# Which biaxial strain in the (110) plane gives HfSiO4 (I4_1/amd) the wanted maximum zone-centre phonon frequency without LO shift

The target is a maximum zone-centre phonon frequency without LO shift of 1036 cm⁻¹ for HfSiO4 (I4_1/amd), within 3 cm⁻¹, and the setting to find is the biaxial strain in the (110) plane. The runs used HSE06 in the unnamed plane-wave code. Runs are possible only at -2, -1, 0, +1 and +2 %.

Run one, at 0 %: 1030 cm⁻¹.

Too low. One point does not tell which way to move, so the next run is at -2 % and gives 1060 cm⁻¹.

The results at -2 % and 0 % bracket the target. At -1 %, between them, the value is 1045 cm⁻¹.

The search ends without a setting inside the tolerance. -1 % and 0 % are neighbours, and 1036 cm⁻¹ falls between their results, yet both miss it. 0 % comes closest with 1030 cm⁻¹. Interpolating linearly between the two gives about -0.4 % for 1036 cm⁻¹.